Which strain along [1-100] under uniaxial stress brings the Fermi velocity of Al2PN (R-3m) to 8.187 ×10⁵ m/s, give or take 0.004 ×10⁵ m/s? The answer comes from PBEsol calculations in Quantum ESPRESSO. Results are available for -0.75, 0, +0.75 and +1.5 %, and nowhere in between.

The search opens with a run at 0 %, which gives 8.206 ×10⁵ m/s.
One run cannot show the direction, and this one came out too high. The next run, at +0.75 %, gives 8.186 ×10⁵ m/s.
With the target of 8.187 ×10⁵ m/s met within the tolerance, the search ends.
The value of 8.187 ×10⁵ m/s itself would fall at about +0.713 %, by interpolation between the runs.